The question is at which strain along [001] under uniaxial stress the density of LaB6 (Pm-3m) reaches 4.774 g/cm³, within 0.007 g/cm³, and r2SCAN calculations in VASP are used to find it. Keep in mind that the available settings are limited to -1.5, -0.75, 0, +0.75 and +1.5 %.

The first run, at 0 %, gives 4.726 g/cm³. Because stretching a crystal usually lowers its density, a result that is too low points toward −0.75 %. Running that setting gives 4.758 g/cm³. The direction was right, but the step was too small. Going further, to −1.5 %, yields 4.791 g/cm³. No available setting hits the target. The neighbouring settings −1.5 % and −0.75 % bracket 4.774 g/cm³, yet both miss it by more than the tolerance, with −0.75 % coming closest at 4.758 g/cm³. Interpolating linearly between them puts the target at roughly −1.11 %.

For reference, here are all the runs described above, in the order I made them:

```
strain (%)  density (g/cm³)
0                     4.726
−0.75                 4.758
−1.5                  4.791
```